The aim of this experiment is to find the pressure at which Si2SnPb5 (P3m1) has a mean nearest-neighbour distance of 2.7590 Å, with a tolerance of 0.0050 Å. The runs use PBE in the unnamed code. The possible settings for a run are limited to 0, 1.5, 3 and 6 GPa, so the answer has to be found among these values.

Run 1 is made at 6 GPa. It gives 2.6478 Å.

Because pressure usually brings the atoms closer together, a result that is too low tells us which side to search next. The protocol takes 1.5 GPa and obtains 2.7219 Å.

A linear estimate from the last two points puts the target near −0.8 GPa, so the run is made at 0 GPa, the closest setting available, and gives 2.7555 Å.

With this the target of 2.7590 Å is met within the tolerance, and the search is complete.